# MoSeS (Cm): setting the change in volume per atom by pressure

Calculations in the unnamed plane-wave code with PBE+D3(BJ) are used here. They should find the pressure at which MoSeS (Cm) reaches a change in volume per atom of -1.0 %, within 0.1 %. The choice of settings is fixed. Calculations can be done at 0.5, 1, 1.5 and 2 GPa, and at no other values.

Run one is at 1.5 GPa. It yields -2.7 %. That is too low. One run does not show which way to go. So a second run follows at 2 GPa. It gives -3.5 %. The linear estimate from the last two runs is 0.44 GPa. Nearest to that is 0.5 GPa, which gives -1.0 %. This is within the tolerance. The search ends.